## Choice of the biaxial strain in the (001) plane for a given density of states near the Fermi level of TaVMoSi6 (P2)

This section finds the biaxial strain in the (001) plane that gives TaVMoSi6 (P2) a density of states near the Fermi level of 0.426 states/eV per atom. The tolerance is 0.005 states/eV per atom. PBE calculations in VASP 6.6.1 are used. Only the settings -2.4, -1.2, 0, +1.2 and +2.4 % can be used.

The search begins at 0 %, which gives 0.401 states/eV per atom. This is too low. One run does not show which way to go, so a second run is made at +1.2 %. It gives 0.427 states/eV per atom.

This lies within the tolerance. The search stops here, after two runs. An interpolation between runs puts the exact value of 0.426 states/eV per atom at about +1.15 %.